Which of the 14 point defects in crystals that contain hydrogen reaches a maximum gap near the Fermi level of 2.04 eV, within 0.10 eV? We answer this by calculating candidates one at a time with PBE in VASP. The table below lists the distance to the site's neighbours of each candidate, taken from earlier calculations.

```
candidate,crystal structure,defect,mean distance to neighbours (Å)
InHF2,P4/mmm,25% O,2.138
Sr2H3I,P-3m1,"Te-doped, cell of 24 atoms",3.796
LaHO,P4/nmm,12.5% N,2.461
LiH,rock salt,"Co-doped, cell of 54 atoms",1.791
MgZnH4O4,–,"Cu-doped, sheet, cell of 40 atoms",2.150
NaH,I4/mmm,"Cd-doped, +1% biaxial strain in the (001) plane, cell of 32 atoms",2.398
FeH4Cl2O2,C2/m,25% N,1.022
CaHCl,P6_3/mmc,"Te-doped, cell of 24 atoms",3.130
AlH3,R-3c,"Sn-doped, −1.6% biaxial strain in the (0001) plane, cell of 64 atoms",1.889
RbKH2,R-3m,"Ba-doped, cell of 28 atoms",2.772
CaH2CClO3,C2/m,"Te-doped, cell of 32 atoms",2.355
CsHF2,I4/mcm,"Rb-doped, cell of 32 atoms",3.037
CaLiIrH6,F-43m,"Cd-doped, cell of 36 atoms",2.623
Ba3Na2SrLi2H12,P-4m2,"Mg-doped, cell of 40 atoms",1.934
```

Among point defects in crystals that contain hydrogen, a larger distance to the site's neighbours has mostly gone together with a larger maximum gap near the Fermi level in earlier results. That trend helps decide which candidate to try next.

Our first calculation was for Rb-doped CsHF2. Its maximum gap near the Fermi level is 6.52 eV.

Since the value is too high, we picked FeH4Cl2O2 with 25% N, which has a smaller distance to the site's neighbours of 1.022 Å. The result is 0.23 eV.

A linear estimate from the two most recent results gives a distance to the site's neighbours of about 1.602 Å. The nearest remaining crystal is Co-doped LiH, with 1.791 Å, and it gives 1.01 eV.

Drawing a straight line through the last two results, we expect the target at a distance to the site's neighbours of roughly 2.806 Å. Ba-doped RbKH2, with 2.772 Å, is the nearest remaining candidate and gives 2.73 eV.

A straight line through the last two results puts the target at a distance to the site's neighbours of about 2.378 Å. Of the remaining candidates, Cd-doped NaH (2.398 Å) comes nearest, and it gives 2.11 eV.

This crystal meets the target within the tolerance, so no further candidates were needed after five runs.